Finding a crystal with the wanted formation energy among crystals that contain vanadium

I looked for a crystal among 9 crystals that contain vanadium with a formation energy of −1.17 eV/atom, give or take 0.04 eV/atom. Each candidate was calculated in turn with PBEsol in VASP 6.6.1.

The table below lists the mean atomic mass of each candidate, which was already known.

```
candidate           mean atomic mass (u)
VCo2MoSi2 (Pmn2_1)                  53.5
Ca3VN3 (Cmcm)                       30.5
Ta3VW2N6 (Pmm2)                     87.1
Li2VBiO6 (P4/m)                     37.0
NbV2Si6 (C222)                      40.4
VCrS4 (Cmmm)                        38.5
VMo3N4 (P2/m)                       49.4
VMo3 (Cmmm)                         84.7
V3WO8 (Cmmm)                        38.7
```

Earlier results for crystals that contain vanadium show that those with a higher mean atomic mass mostly have a higher formation energy. I used this to guide the choice.

1. The first candidate is Ta3VW2N6, and its formation energy comes out as −1.03 eV/atom.
2. Above the target, so I went to a lower mean atomic mass. VMo3 (84.7 u) gives −0.07 eV/atom.
3. VMo3 did not follow the rule of thumb and moved away from the target, so mean atomic mass alone does not decide it. The search goes on. Since the result is above the target, I picked VMo3N4, with a lower mean atomic mass of 49.4 u. Its result is −0.80 eV/atom.
4. From a linear estimate over the last two runs, the mean atomic mass should be about 31.5 u. The closest remaining candidate is Ca3VN3 at 30.5 u, which gives −1.18 eV/atom.

That matches the target of −1.17 eV/atom within the tolerance, so this crystal is the one, found after four runs.